# BN (zinc blende): solving for the pressure at a wanted minimum direct gap

Question: at what pressure does the minimum direct gap of BN (zinc blende) reach 9.938 eV, within 0.005 eV? I answered this with GFN1-xTB calculations in tblite. There are no runs outside 0, 1.5, 3 and 4.5 GPa, so intermediate settings cannot be checked.

The initial calculation at 0 GPa gives 9.876 eV.
Result of the first run is too low, and it was taken at the outermost setting. The search therefore continues on the only side left, with 1.5 GPa, giving 9.908 eV.
A straight line through the last two runs hits the target at about 2.9 GPa. The nearest available setting is 3 GPa, which gives 9.939 eV.
The target was 9.938 eV, and this result is within the tolerance, which ends the search.